To find out which biaxial strain in the (001) plane gives AlInAsP (Pmm2) a density of 4.284 g/cm³, within 0.007 g/cm³, we carry out a series of PET-MAD-S 1.6 calculations in UPET. Calculations are available only at the following settings: -3, -2, -1 and 0 %.

The first run, at 0 %, gives 4.245 g/cm³.

The value so far is too low. Since stretching a crystal usually lowers its density, the next setting to try is −1 %, which gives 4.288 g/cm³.

This is within the tolerance, so the search ends here after two runs.